Our aim is to tune the biaxial strain in the (0001) plane until the minimum direct gap of Zn3CdSeS3 (R3m) equals 1.14 eV within 0.02 eV, with every step computed using PBEsol+D3(BJ) in GPAW. The structures used here were not relaxed with the same method but had been relaxed beforehand with PBEsol. In answering it, we can draw only on calculations at 0, +1, +2 and +3 %, the settings at which runs are possible.

The first run, at 0 %, gives 1.44 eV. An extreme setting was used for the first run, and the value it produced is too high. This leaves settings on one side only, and the natural next step is +1 %. That run gives 1.34 eV. The linear estimate based on the two most recent runs is about +3.0 %. Since +3 % is the nearest setting available, we calculate there and find 1.13 eV. This meets the target of 1.14 eV within the tolerance, and so the search is finished.